Among 10 crystals of space group Cm we look for a crystal whose effective electron mass is 0.437 mₑ to within 0.020 mₑ. Each candidate is calculated separately with PBEsol, using the unnamed plane-wave code.

Earlier calculations have already determined the band gap of each candidate. These values are listed here.

| candidate | band gap (eV) |
|---|---|
| GaInN2 | 0.46 |
| Al3Ga2InAsP5 | 1.34 |
| ScAl6InN8 | 2.53 |
| AlGa4InAs6 | 0.46 |
| La2SiGeO7 | 4.27 |
| AlIn5As2P4 | 0.60 |
| Y3Ga2InN6 | 1.26 |
| Cs2LiGaHF5 | 5.66 |
| Mg4Zn2Te3S3 | 1.09 |
| YGa2BN4 | 1.12 |

For crystals of space group Cm, earlier results indicate that a larger band gap mostly goes with a larger effective electron mass. The search uses this relation. First, Al3Ga2InAsP5 is calculated, with an effective electron mass of 0.217 mₑ. Since the value falls short of the target, we turn to a crystal with a larger band gap, La2SiGeO7 (4.27 eV). Its result is 0.527 mₑ. The result is above the target. The next candidate should have a smaller band gap, and ScAl6InN8 (band gap 2.53 eV) gives 0.320 mₑ. After three runs, the search stops. The guiding rule, applied to the results so far, calls for a band gap between 2.53 eV and 4.27 eV, and no candidate that remains untried has a band gap in that interval. The nearest value was found for La2SiGeO7: 0.527 mₑ.